For BaPI (Cc), which biaxial strain in the (010) plane brings the minimum optical phonon frequency to 26.7 cm⁻¹, give or take 0.6 cm⁻¹? We find out by running PBE in the unnamed code. In this set of calculations, runs are possible at 0, +0.8, +1.6 and +2.4 % and nowhere in between.

We start at 0 % and get 33.4 cm⁻¹.

We started at the edge of the range and landed too high. From here the search can only go one way, so we try +1.6 %. This gives 26.7 cm⁻¹. That meets the target, so we stop after two runs.